Using CHGNet 0.3.0 in the chgnet package, we look for the biaxial strain in the (001) plane at which TiNiSi (Pnma) reaches a volume per atom of 13.38 Å³, allowing a deviation of 0.01 Å³. Runs exist for -2, -1, 0, +1 and +2 % and for no other settings, so the question has to be answered on this grid.

The first run, at 0 %, gives 13.26 Å³. As stretching a crystal usually gives it more volume, and the present value is too low, the search moves towards +2 %. With this setting we obtain 13.38 Å³. The result therefore meets the target of 13.38 Å³ within the tolerance, and we end the search.